Tuning the volume per atom of Li2TiWO6 (R3) by varying the pressure

We sought the pressure at which the volume per atom of Li2TiWO6 (R3) reaches 10.6 Å³, within 0.1 Å³. The volume per atom was calculated with PW91 in SIESTA 5.4.2. Only 0, 3, 6 and 9 GPa are available as settings for the runs.

At 0 GPa, the result is 10.9 Å³.
It is known that pressure lowers the volume per atom. The result so far was too high, so the next setting was 3 GPa. This gave 10.5 Å³.
The target was 10.6 Å³, and this result is within the tolerance. The search ended after two runs.
The exact value of 10.6 Å³ corresponds to about 2.25 GPa, interpolated between the runs.